## Finding a target minimum direct gap among crystals of space group R3 that contain oxygen

The search covers 12 crystals of space group R3 that contain oxygen and looks for a minimum direct gap of 3.496 eV ± 0.200 eV. Each candidate gets its own LDA calculation in SIESTA 5.4.2. Earlier calculations supply the formation energies listed here for all candidates.

| candidate | formation energy (eV/atom) |
|---|---|
| MgCdSn2O6 | −2.089 |
| ScAl3O6 | −3.683 |
| TaNbAg2O6 | −2.361 |
| ScAlIn2O6 | −2.875 |
| ScGa2InO6 | −2.547 |
| KNaNb2O6 | −3.014 |
| YAl3O6 | −3.557 |
| Li7TaO6 | −2.531 |
| YSc2InO6 | −3.477 |
| MgCdGe2O6 | −2.122 |
| NaNb2HO6 | −2.614 |
| PtIClO8 | −0.103 |

Earlier results for crystals of space group R3 that contain oxygen show a trend: as the formation energy grows, the minimum direct gap mostly falls. This trend steers the choice of the next candidate. The search begins with NaNb2HO6, whose minimum direct gap is 2.971 eV. Since the value is too low, we choose ScAlIn2O6, whose formation energy is lower at −2.875 eV/atom. Its result is 3.013 eV. That is too low, so the next candidate has a lower formation energy: KNaNb2O6, at −3.014 eV/atom. It gives 2.013 eV. For KNaNb2O6, the value moves the wrong way. The formation energy alone does not settle the outcome. Since the value is too low, we choose YAl3O6, whose formation energy is lower at −3.557 eV/atom. Its result is 5.221 eV. The last two results, joined by a straight line, call for a formation energy near −3.265 eV/atom. Among the candidates left, YSc2InO6 at −3.477 eV/atom comes nearest and gives 3.587 eV. This crystal meets the target of 3.496 eV. The search ends after five runs.